Using PBEsol in GPAW, we look for the strain along [100] under uniaxial stress that brings the minimum direct gap of TaNbAl2O8 (Cm) to 3.11 eV, within 0.01 eV. Keep in mind that the settings are fixed in advance. Only 0, +1, +2 and +3 % can be used.

At +3 %, the first run gives a value of 3.02 eV. The first run was made at an extreme setting, and the result was below the target. This leaves settings on one side only. We therefore try +1 % next and obtain 3.07 eV. Following a straight line through the last two points, the target should lie near −0.6 %. So the next run is at 0 %, the closest setting, and gives 3.11 eV. That is close enough to 3.11 eV, and no further runs are needed.